This example shows how to search for the biaxial strain in the (010) plane that brings the density of MgTa2SnO8 (Amm2) to 6.13 g/cm³, within 0.01 g/cm³. Each run is a PBE calculation in GPAW. We are limited to a fixed set of settings here, namely -1, -0.5, 0, +0.5 and +1 %, so no other values can be chosen.

Starting at 0 %, we obtain 6.20 g/cm³. With the value currently too high, we can use the fact that stretching a crystal usually lowers its density. This points us to +0.5 %, which gives 6.16 g/cm³. Using a linear estimate based on the last two runs, the target should lie at about +0.88 %. We try +1 %, the nearest available setting, which gives 6.12 g/cm³. This lies within the tolerance, so the search is finished after three runs.